This problem asks for the biaxial strain in the (001) plane that brings the mean nearest-neighbour distance of Sr2NbAlO6 (P4/mmm) to 2.083 Å, within 0.001 Å. Each run is a CHGNet 0.3.0+D3(BJ) calculation in the chgnet package. The settings for which runs can be made are limited to -1.6, -0.8, 0, +0.8 and +1.6 %. Values between or beyond these cannot be calculated.

The first run, at -1.6 %, gives 2.078 Å. It is known that stretching a crystal usually moves its atoms apart. As the value so far is too low, the next setting lies on the side this indicates, and the run at 0 % gives 2.088 Å. A linear estimate from the last two results places the target at about -0.80 %. The closest setting available, -0.8 %, gives 2.083 Å. This is within the tolerance, and the search ends here.